The question is which of 16 crystals that contain phosphorus has a mean nearest-neighbour distance of 2.5131 Å, within 0.0400 Å. The mean nearest-neighbour distance is calculated with TPSS in VASP, for one candidate at a time.

For each candidate, the known mean atomic mass is listed below.

| candidate | mean atomic mass (u) |
|---|---|
| SrZnPF (P4/nmm) | 50.74 |
| B6Sb5P (P3m1) | 58.72 |
| Y4P2Se3 (P-6m2) | 72.72 |
| In3As2P (Imm2) | 87.55 |
| Al3AsP2 (Imm2) | 36.30 |
| AlB2AsP2 (P3m1) | 30.91 |
| GaIn5As4P2 (Cm) | 83.79 |
| InP (P4_2/mnm) | 72.90 |
| Al3Sb2P (P3m1) | 59.24 |
| LaP (rock salt) | 84.94 |
| AlInAsP (Pmm2) | 61.92 |
| Al3P2N (Imm2) | 26.15 |
| Al5As4P (Cm) | 46.56 |
| Rb2Mg2SbP (P4mm) | 62.05 |
| K2Mg2SbP (P4mm) | 46.59 |
| MgSnAsP (I2_12_12_1) | 62.23 |

For crystals that contain phosphorus, a higher mean atomic mass mostly goes with a larger mean nearest-neighbour distance. The search uses this as a guide.

First, InP is calculated. The result is 2.5587 Å. This is too high. So the next candidate should have a lower mean atomic mass. It is Y4P2Se3, with a mean atomic mass of 72.72 u. It gives 2.8136 Å. This is further from the target than before, although the rule of thumb said otherwise. The case of Y4P2Se3 shows that the mean atomic mass is not all that counts. The search goes on. To bring the value down, the next candidate has a lower mean atomic mass. This is SrZnPF at 50.74 u, giving 2.4853 Å. The value is close enough to 2.5131 Å. This crystal is therefore the answer.